The question is which of 9 crystals of space group I-4m2 has an estimated Vickers hardness of 8.29 GPa, within 0.10 GPa. We calculate the estimated Vickers hardness for one candidate at a time, with PET-OMAD-S in UPET.

For each candidate, the volume per atom is known from previous calculations, as listed here.

```
candidate   volume per atom (Å³)
Ga3Sb2As                    26.5
AlGa2As3                    22.8
In3AsN2                     19.1
In5Sb2As3                   30.7
Al3As2P                     22.0
AlGa2AsP2                   21.1
GaIn2SbAs2                  28.3
Al2GaAs3                    22.9
AlIn6N7                     14.7
```

To guide the choice, we rely on a trend seen in earlier results for crystals of space group I-4m2: where the volume per atom is larger, the estimated Vickers hardness is mostly lower.

1. We begin with Al2GaAs3. Result: 5.52 GPa.
2. That is too low, so a crystal with a smaller volume per atom is next: In3AsN2, with a volume per atom of 19.1 Å³. It gives 4.42 GPa.
3. Against expectation, the value for In3AsN2 moved away from the target. We keep in mind that the volume per atom is only a rough guide and carry on. Since we are below the target, we move to a smaller volume per atom. AlIn6N7, at 14.7 Å³, gives 8.34 GPa.

This value matches the target of 8.29 GPa, so the crystal is the one sought, and we stop here.